## Selection of crystals of space group I-42d by onset of strong absorption

Among 11 crystals of space group I-42d, one is sought whose onset of strong absorption equals 4.02 eV to within 0.08 eV. Candidates are calculated in turn with r2SCAN, using VASP 6.6.1. The band gap of each candidate, known from earlier calculations, is listed in the table below.

| candidate | band gap (eV) |
|---|---|
| MgPbP2 | 0.75 |
| ZnSnP2 | 1.27 |
| CdGeP2 | 1.24 |
| AgGaS2 | 1.54 |
| CuBS2 | 1.96 |
| CuBSe2 | 1.72 |
| CdSiAs2 | 1.08 |
| Zn2GeO4 | 2.52 |
| MgGeP2 | 1.74 |
| Zn2SiO4 | 3.38 |
| InAgSe2 | 0.37 |

Earlier results for crystals of space group I-42d show that those with a larger band gap mostly have a higher onset of strong absorption. This guides the choice of candidates.

The first calculation concerns CuBSe2, and the result is 2.71 eV. As the result falls short of the target, the next candidate should have a larger band gap. Zn2SiO4, with 3.38 eV, gives 5.01 eV. A straight line through the preceding two results points to a band gap of about 2.67 eV. The candidate nearest this value is Zn2GeO4 (2.52 eV), for which 3.98 eV is obtained. This crystal is the one sought, and the search concludes after three runs.